Here the goal is an ionisation energy of 4.72 eV, to within 0.07 eV, among 10 films with (110) faces. I did the calculations one by one with LDA in GPAW 26.7.0. The crystal structures come from a prior r2SCAN relaxation.

For each candidate, the band gap is known from earlier calculations and is shown below.

| candidate | crystal structure | film | band gap (eV) |
|---|---|---|---|
| InCuSe2(110) | I-42d | 8.1 Å | 0.6 |
| MgScGa(110) | half-Heusler | 9.0 Å | 0.2 |
| InSb(110) | zinc blende | 7.0 Å | 0.3 |
| ZnS(110) | zinc blende | 11.6 Å | 2.2 |
| RbBr(110) | rock salt | 12.4 Å | 3.5 |
| ZnO(110) | zinc blende | 11.3 Å | 1.1 |
| SnSeS(110) | Imma | 10.6 Å | 0.5 |
| CuI(110) | zinc blende | 19.0 Å | 1.3 |
| TiCoBi(110) | half-Heusler | 8.4 Å | 0.3 |
| SrCaTe2(110) | P4/mmm | 16.2 Å | 1.7 |

For films with (110) faces, earlier results show that those with a larger band gap mostly have a higher ionisation energy, so I used that to guide the choice. The first candidate is MgScGa(110), and its ionisation energy comes out as 4.04 eV. That is too low. The next candidate has a larger band gap. It is ZnO(110), at 1.1 eV, and it gives 6.27 eV. A linear estimate from the last two results gives a band gap of roughly 0.5 eV, so I went with SnSeS(110) (0.5 eV), the closest left, and got 5.81 eV. Since the value is too high, the next choice is InSb(110), whose band gap is smaller at 0.3 eV. The result is 4.71 eV. So this crystal is the answer, after four runs.